### Thickness of a film with (110) faces as a means of adjusting the ionisation energy of InN (zinc blende)

We searched for the thickness of a film with (110) faces at which the ionisation energy of InN (zinc blende) equals 5.392 eV to within 0.010 eV. All runs used r2SCAN as implemented in VASP. Only the settings 3.5, 7.1, 10.6 and 14.1 Å can be computed.

The initial run at 3.5 Å resulted in 5.551 eV.

The search began at an extreme setting. That run gave a value above the target. All remaining candidates therefore lie on one side. The next run, at 10.6 Å, gives 5.325 eV.

The target falls between the values at 3.5 Å and 10.6 Å. A run at the intermediate setting 7.1 Å gave 5.389 eV.

This lies within the tolerance of the target value. No further runs are needed.